This study identifies, by calculation, the strain along [001] under uniaxial stress required for the magnetocrystalline anisotropy energy of LaMnGe (P4/nmm) to equal 0.206 meV/atom within 0.001 meV/atom. All runs use PBEsol as implemented in VASP 6.6.1. No settings other than -2, -1, 0, +1 and +2 % were included in the calculations.

A first run is performed at -1 % and gives 0.222 meV/atom. With the result too high and only one point available, the trend cannot be inferred, so we also calculate at 0 %, obtaining 0.214 meV/atom. From a linear estimate through the last two points, the target should lie at roughly +1.0 %. At +1 %, the closest available setting, we obtain 0.206 meV/atom. At +1 %, the value of 0.206 meV/atom lies within tolerance, concluding the search after three runs.